The question here is at which biaxial strain in the (010) plane the in-plane stress of Sc2AlGaO6 (Cm) reaches 7.931 GPa, within 0.800 GPa, and calculations with PBE in VASP 6.6.1 are used to answer it. The calculations, however, can be carried out only at the settings -2.4, -1.2, +1.2 and +2.4 %, and the answer must therefore be sought among these values.

Starting at +1.2 %, one obtains 4.100 GPa.
It is known that more stretching needs more tensile stress. With the current value too low, this fixes the side on which the search must continue, and the run with +2.4 % returned 7.953 GPa.
This lies within the tolerance, and the search ends here.